Screening crystals that contain nickel for a target entropy at 298 K

Which of 10 crystals that contain nickel reaches an entropy at 298 K of 26.5 J/(K·mol of atoms), within 0.6 J/(K·mol of atoms)? To answer this, I computed the entropy at 298 K of one candidate at a time with PBEsol in VASP 6.6.1. Earlier calculations provide the mean nearest-neighbour distance for each of the candidates. These values are collected in the table below.

| candidate | structure | mean nearest-neighbour distance (Å) |
|---|---|---|
| TiNiSi | half-Heusler | 2.39 |
| Al4NiOs3 | Im-3m | 2.57 |
| HfGaNi2 | Heusler | 2.60 |
| ZrNi2Sn | Heusler | 2.70 |
| YNiBi | half-Heusler | 2.77 |
| NiCuSn | I4/mmm | 2.52 |
| ZrHfNi4Si4 | Cmmm | 2.37 |
| CaNi2Si2 | I4/mmm | 2.44 |
| Co3NiSi8 | Pm-3m | 2.30 |
| ZrNiRuSi2 | I-4m2 | 2.43 |

I chose candidates using a trend seen in earlier results for crystals that contain nickel: those with a larger mean nearest-neighbour distance mostly also have a higher entropy at 298 K.

My first calculation was for ZrHfNi4Si4, giving 25.3 J/(K·mol of atoms).

That is too low. Moving to a larger mean nearest-neighbour distance, I calculated TiNiSi, whose mean nearest-neighbour distance is 2.39 Å, and found 21.3 J/(K·mol of atoms).

The calculation for TiNiSi departs from the rule of thumb, moving away from the target. Other factors besides the mean nearest-neighbour distance evidently play a role. I proceeded with the search. Since the result is below the target, the next candidate was NiCuSn, with a larger mean nearest-neighbour distance of 2.52 Å. This gave 35.5 J/(K·mol of atoms).

A straight line through the last two results puts the target at a mean nearest-neighbour distance of about 2.44 Å. Of the remaining candidates, CaNi2Si2 comes closest, at 2.44 Å, and it gave 26.2 J/(K·mol of atoms).

This matches the target of 26.5 J/(K·mol of atoms) within the tolerance, so the search ended here after four runs.